Here the aim is to find, among 10 crystals of three elements, one with a mean nearest-neighbour distance of 2.655 Å, within 0.050 Å. The calculations use rev-vdW-DF2 in VASP 6.6.1 and cover one candidate at a time.

The table lists each candidate with its mean atomic mass, which is already known.

```
candidate	mean atomic mass (u)
TiInNi2 (Heusler)	70.02
Cu2SO4 (P2/c)	31.88
InGeTe3 (P-31m)	114.05
Tl2SbCl (P-6m2)	141.49
Sn2Sb2Te5 (R3m)	124.33
GePb5O8 (P-1)	88.33
MgPbS2 (P-6m2)	73.91
Nb3MoSe8 (Pmm2)	83.87
Co2OF2 (C2/m)	34.37
PtSn4Te10 (P-3m1)	129.73
```

For crystals of three elements, a higher mean atomic mass mostly goes with a larger mean nearest-neighbour distance. The search uses this as a guide.

The first candidate is Tl2SbCl. Its mean nearest-neighbour distance comes out as 3.092 Å. The value is too high. So the search moves to a lower mean atomic mass. The next candidate is Sn2Sb2Te5 (124.33 u), which gives 3.034 Å. The result is too high. The next candidate is GePb5O8, with a lower mean atomic mass of 88.33 u. It gives 2.065 Å. By a linear estimate, the target needs a mean atomic mass of about 110.25 u. Among the remaining crystals, InGeTe3 is closest (114.05 u). It gives 2.658 Å. So this crystal meets the target of 2.655 Å. The search stops.